Which of 15 crystals that contain aluminium has a band gap of 4.689 eV, within 0.200 eV? Band gap is calculated for one candidate at a time with PBE0@PBE in GPAW. All structures had been relaxed beforehand using PBEsol.

The candidates and their known mean atomic mass:

```
candidate	structure	mean atomic mass (u)
Al2GaIn3P6	P3m1	54.50
AlGaInN3	P3m1	42.26
ZnAl4CdO8	F-43m	29.55
Al3Ga3As5P	Cm	57.97
Al5InAs3P3	P1	47.28
AlBN2	R-3m	16.45
Al3As2P	Imm2	43.63
AlGa5P6	Cm	46.79
AlGa2N3	Imm2	34.74
LaYAl2O6	Imm2	37.78
LaLuAl2O6	I-42m	46.38
Al5InSb2As4	Pmm2	66.08
AlB3N4	P-4m2	14.43
LaAl2BiO6	I-42m	49.78
Al3GaO6	R3	24.67
```

Trend used for selection, valid for crystals that contain aluminium: a higher mean atomic mass usually goes with a smaller band gap, according to earlier results.

Candidate 1: Al5InSb2As4, result 1.882 eV. The value is too low. AlGaInN3, whose mean atomic mass is lower at 42.26 u, is calculated next and gives 3.343 eV. Linear estimate from the last two results: mean atomic mass ≈ 20.31 u. Nearest remaining candidate: AlBN2 (16.45 u), result 4.678 eV. The result matches 4.689 eV, so this crystal is the one sought. The search ends after three runs.